Question: at what pressure does the density of Mg3ZnO4 (Pm-3m) reach 4.79 g/cm³, within 0.02 g/cm³? I answered this with PBEsol calculations in the unnamed plane-wave code. There are no runs outside 0, 5, 10, 15 and 20 GPa, so intermediate settings cannot be checked.

At 0 GPa the result is 4.44 g/cm³. The last value is too low, and pressure raises the density. The next setting is therefore 10 GPa, with a result of 4.69 g/cm³. From a linear estimate the target lies at about 14.0 GPa, so next is 15 GPa, the closest available. It gives 4.80 g/cm³. This meets the target within the tolerance. Total: three runs.